Which biaxial strain in the (001) plane gives PdSi (Pnma) a density of 7.316 g/cm³, to within 0.010 g/cm³? PBE runs in VASP 6.6.1 settle this. The accessible settings are limited to -1.5, -0.75, 0, +0.75 and +1.5 %.

First run: 0 %, giving 7.420 g/cm³. So far the value is too high, and stretching a crystal usually lowers its density. Hence the next run uses +1.5 %. Result: 7.309 g/cm³. The result is close enough to 7.316 g/cm³, and the search is complete after two runs. For exactly 7.316 g/cm³, interpolation between runs gives about +1.405 %.